**What biaxial strain in the (001) plane gives BaTiO3 (cubic perovskite) the wanted volume per atom**

I want the biaxial strain in the (001) plane at which BaTiO3 (cubic perovskite) has a volume per atom of 13.595 Å³, to within 0.030 Å³. The runs are PBE calculations in CP2K 2026.2. The settings available to me are -1.2, 0, +1.2 and +2.4 %, and no others.

The first setting I try is +1.2 %. Result: 13.398 Å³. The last result is too low, and stretching a crystal usually gives it more volume. I therefore chose +2.4 % as the next setting. Result: 13.612 Å³. That is within the tolerance, so I stop here after two runs. From interpolation between the runs, 13.595 Å³ itself would fall at about +2.30 %.